## A crystal with a target band gap among crystals that contain arsenic

The aim is to find which of 9 crystals that contain arsenic has a band gap of 2.0 eV, within 0.1 eV. The band gap is calculated for one candidate at a time, with B3LYP in VASP. Each crystal structure had first been relaxed using r2SCAN. For all candidates, the mean atomic mass is known in advance. It is listed in the following table.

| candidate | structure | mean atomic mass (u) |
|---|---|---|
| Zn2SiGeAs4 | Pc | 66 |
| In3As2P | Imm2 | 88 |
| AlIn5As3P3 | Cm | 77 |
| Al4In2As3P3 | Cm | 55 |
| Al3As2P | Imm2 | 44 |
| Ga4SbAs3 | Cm | 78 |
| Ga3As2P | Imm2 | 65 |
| AlGaIn3AsP4 | Cm | 64 |
| Ga3In3Sb5As | Cm | 103 |

Earlier results for crystals that contain arsenic show that those with a higher mean atomic mass mostly have a smaller band gap. This guides the choice of candidates.

The first calculation is for Al3As2P. It yields a band gap of 2.8 eV.

Since the result lies above the target, a crystal with a higher mean atomic mass is taken next: AlGaIn3AsP4, at 64 u, which gives 1.9 eV.

The result meets the target of 2.0 eV within the tolerance. This crystal is the one sought, and the search ends after two runs.